## Which of the crystals that contain tin has the wanted shear modulus

Which of these 12 crystals that contain tin reaches a shear modulus of 53 GPa? A miss of up to 2 GPa is allowed. We compute the shear modulus of one candidate after another, using PBEsol in GPAW 26.7.0. Earlier calculations give the volume per atom of each candidate. They are listed below.

```
candidate            volume per atom (Å³)
LiAlPtSn (F-43m)                    16.06
Si2Ge2SnC (P3m1)                    19.47
K2SnCl6 (Fm-3m)                     27.11
Si4GeSn (I-4m2)                     22.64
Si7Ge8Sn (P-4m2)                    22.22
MgSn2Br6 (P-31m)                    30.62
CdSnS2 (P4/mmm)                     21.45
Pd6SnPb (Fm-3m)                     16.09
Si2Ge3Sn (Imm2)                     23.50
Si6SnPb (R3m)                       23.61
GeSnTeSe (R3m)                      26.22
SnPb3Te3Se (P4/mmm)                 31.38
```

Among crystals that contain tin, a larger volume per atom mostly goes with a lower shear modulus. We use this to choose the next candidate. Start with Si2Ge3Sn. The calculated shear modulus is 47 GPa. Too low. The next candidate should have a smaller volume per atom. We take Si7Ge8Sn (22.22 Å³), which gives 52 GPa. That matches 53 GPa. The search ends after two runs.